## Minimum direct gap of Si (diamond) as a function of shear strain between [110] and [001]

For Si (diamond), the shear strain between [110] and [001] is varied until the minimum direct gap lies within 0.020 eV of 3.049 eV. The minimum direct gap at each setting is calculated with HSE06 in the unnamed code. Runs are available only at 0, +1.12, +2.25 and +3.38 %.

Run 1 at 0 %: 3.308 eV.

The first result, obtained at the outermost setting, exceeds the target. All remaining settings therefore lie in one direction, and the next run, with +2.25 %, gives 3.038 eV.

The value falls inside the tolerance, and the search ends here.